Search log for AlGaO3 (R32): which biaxial strain in the (0001) plane gives a maximum zone-centre phonon frequency without LO shift of 690 cm⁻¹, with a tolerance of 1 cm⁻¹? Each point is a PBEsol calculation in VASP 6.6.1. Of all possible settings, only 0, +0.5, +1 and +1.5 % can be used in a run.

A first run is made at 0 % and gives 700 cm⁻¹.

With the starting run at the edge of the range and its value too high, all remaining candidates lie on one side. Result for +1 %: 686 cm⁻¹.

Fitting a straight line to the last pair of runs points to about +0.71 %. At +0.5 %, the nearest setting on offer, the result is 693 cm⁻¹.

No setting meets the tolerance. +0.5 % and +1 % are neighbours and bracket 690 cm⁻¹, yet both miss. The nearer one is +0.5 %, with 693 cm⁻¹. Linear interpolation puts the target at roughly +0.71 %.